# Searching crystals of space group R3m for a given volume per atom

We are looking among 13 crystals of space group R3m for one with a volume per atom of 19.171 Å³, give or take 0.900 Å³. Each candidate is calculated separately with PET-MAD-S 1.6 in UPET. Listed below is the known mean atomic mass for each of the candidates.

```
candidate	mean atomic mass (u)
Cd2SeS	84
LiSbTe2	96
Al7Sb6As	71
Cu2HN	36
B4As2PN	30
AgBiS2	95
GeSn2Pb	129
ScZnInO4	41
CdHg3Te3Se	147
In5Sb3PN	98
MgZn3HgTe5	106
Mg4CdS5	37
GaIn4Sb2As3	100
```

We can use what is known for crystals of space group R3m. In earlier results, those with a higher mean atomic mass mostly had a larger volume per atom, so that is how we pick. First up is MgZn3HgTe5, which gives 30.862 Å³. Too high, which points to a lower mean atomic mass. Al7Sb6As, at 71 u, gives 28.567 Å³. That is too high, so the next pick has a lower mean atomic mass: B4As2PN, at 30 u. It gives 11.267 Å³. A straight line through the last two results puts the target at a mean atomic mass of about 49 u. The nearest remaining candidate is ScZnInO4, at 41 u, and it gives 12.585 Å³. Look at the interval first. The rule and the results put the wanted mean atomic mass between 41 u and 71 u. Then look at what is still untried: none of it lands in that interval. That leaves ScZnInO4 as the closest result, at 12.585 Å³, after four runs.